**Finding the biaxial strain in the (010) plane at which Co4NiPtRu2 (P2/m) reaches a wanted volume per atom**

At which biaxial strain in the (010) plane does the volume per atom of Co4NiPtRu2 (P2/m) reach 12.27 Å³, within 0.05 Å³? We answer this with MACE-MPA-0 calculations in MACE. Runs can be performed at -3, -1.5, 0, +1.5 and +3 %, but not at any intermediate setting.

The first calculation, at 0 %, yields 12.52 Å³.

The value we have is too high, and stretching a crystal usually gives it more volume. This places the next run at −1.5 %, which returns 12.27 Å³.

This lies within the tolerance, which completes the search.